### What biaxial strain in the (001) plane gives GaInN2 (P-4m2) the maximum zone-centre phonon frequency without LO shift we want?

At which biaxial strain in the (001) plane does the maximum zone-centre phonon frequency without LO shift of GaInN2 (P-4m2) reach 625.4 cm⁻¹, give or take 2.0 cm⁻¹? Calculations with PBE in Quantum ESPRESSO can answer that. Results can be obtained for -3, -2, -1 and 0 % and nothing in between.

A first calculation at 0 % yields 591.5 cm⁻¹.

The opening run sat at one end of the range of settings, and its value was too low. With only one direction left to explore, we move to −2 %, which produces 614.5 cm⁻¹.

A straight line through the last two runs reaches the target at about −2.9 %. The nearest available setting is −3 %, which gives 626.0 cm⁻¹.

With 626.0 cm⁻¹ at −3 %, the target is met after three runs.

For reference, here are all the runs, in the order they were carried out.

```
strain (%)  max. phonon at Γ, no LO shift (cm⁻¹)
0                                          591.5
−2                                         614.5
−3                                         626.0
```